We look among 10 crystals with the wurtzite structure for one with a Fermi velocity of 4.1 ×10⁵ m/s, to within 0.1 ×10⁵ m/s. Each candidate is calculated separately with r2SCAN in GPAW 26.7.0. The table below lists the mean nearest-neighbour distance of each candidate, taken from earlier calculations.

| candidate | mean nearest-neighbour distance (Å) |
|---|---|
| WC | 1.973 |
| PdTe | 2.588 |
| PtS | 2.322 |
| InS | 2.634 |
| RuAs | 2.349 |
| PdO | 1.950 |
| GaSi | 2.385 |
| WP | 2.382 |
| WAs | 2.513 |
| WN | 1.990 |

For crystals with the wurtzite structure, previous results indicate that the Fermi velocity mostly rises with the mean nearest-neighbour distance: a larger mean nearest-neighbour distance tends to mean a higher Fermi velocity. The choice of candidate follows this trend.

1. Run 1: GaSi, giving 9.0 ×10⁵ m/s.
2. That is above the target, so the next candidate should have a smaller mean nearest-neighbour distance: PdO, whose mean nearest-neighbour distance is 1.950 Å. It gives 3.2 ×10⁵ m/s.
3. A straight line through the last two results suggests a mean nearest-neighbour distance near 2.018 Å. WN, at 1.990 Å, is the nearest remaining candidate and yields 4.1 ×10⁵ m/s.

That meets the requirement, and this crystal is the one the search was after. The search took three runs.